# Adjusting the pressure to reach a target lattice parameter c in GaN (wurtzite)

At which pressure does the lattice parameter c of GaN (wurtzite) come to 5.1865 Å, within 0.0050 Å? This is found out here by a series of calculations with PBEsol, carried out in VASP 6.6.1. For this question, the settings at which runs can be carried out are 0, 4, 8 and 12 GPa, and no others.

The search is started at 12 GPa, where 5.0887 Å is obtained. The result obtained so far is too low. This can be corrected by using the fact that pressure usually shortens the lattice parameters. On that basis 8 GPa is chosen, giving 5.1173 Å.

By a linear estimate through the last two points, about -1.7 GPa would be needed. The run is therefore made at 0 GPa, the nearest available setting, and gives 5.1836 Å. This is within the tolerance, so the search is complete.